We sought, among 15 films with (100) faces that contain sulfur, a crystal with an electron affinity of 5.23 eV, within 0.10 eV. The electron affinity was calculated for one candidate at a time with PBE in GPAW.

Each candidate's band gap is already known from earlier calculations, and the values are tabulated as follows.

```json
[
  {"candidate": "K2S3(100)", "crystal structure": "Cmc2_1", "film": "11.0 Å", "band gap (eV)": 1.4},
  {"candidate": "CdHgS2(100)", "crystal structure": "Pmn2_1", "film": "12.7 Å", "band gap (eV)": 1.1},
  {"candidate": "Ge4Se5S3(100)", "crystal structure": "C2", "film": "10.2 Å", "band gap (eV)": 1.3},
  {"candidate": "Pb5Se4S(100)", "crystal structure": "Immm", "film": "4.4 Å", "band gap (eV)": 1.5},
  {"candidate": "TlBiSeS(100)", "crystal structure": "C2/m", "film": "7.5 Å", "band gap (eV)": 0.9},
  {"candidate": "BaS2(100)", "crystal structure": "Cmmm", "film": "4.3 Å", "band gap (eV)": 1.7},
  {"candidate": "Li3PS4(100)", "crystal structure": "I-42m", "film": "5.6 Å", "band gap (eV)": 2.7},
  {"candidate": "Pb5SeS4(100)", "crystal structure": "C2/m", "film": "18.5 Å", "band gap (eV)": 0.6},
  {"candidate": "Zn4CdTe4S(100)", "crystal structure": "Imm2", "film": "4.3 Å", "band gap (eV)": 2.5},
  {"candidate": "Pb4TeS3(100)", "crystal structure": "C2/m", "film": "21.3 Å", "band gap (eV)": 0.7},
  {"candidate": "In4SeS5(100)", "crystal structure": "C2", "film": "14.6 Å", "band gap (eV)": 0.5},
  {"candidate": "PdPtS2(100)", "crystal structure": "P2/m", "film": "9.2 Å", "band gap (eV)": 0.2},
  {"candidate": "Li3PSe2S2(100)", "crystal structure": "P-42_1m", "film": "9.2 Å", "band gap (eV)": 2.0},
  {"candidate": "Si3S2O4(100)", "crystal structure": "–", "film": "8 Å, S at the surface", "band gap (eV)": 4.5},
  {"candidate": "La2SnS5(100)", "crystal structure": "Pbam", "film": "4.0 Å", "band gap (eV)": 1.3}
]
```

Among films with (100) faces that contain sulfur, a larger band gap has in earlier results mostly gone with a smaller electron affinity. The selection of candidates was guided accordingly.

1. The first candidate is K2S3(100), for which the electron affinity comes out at 3.35 eV.
2. The value lies below the target. The next candidate, PdPtS2(100), has a smaller band gap of 0.2 eV and yields 5.23 eV.

This crystal is therefore the one sought, and the search ends here.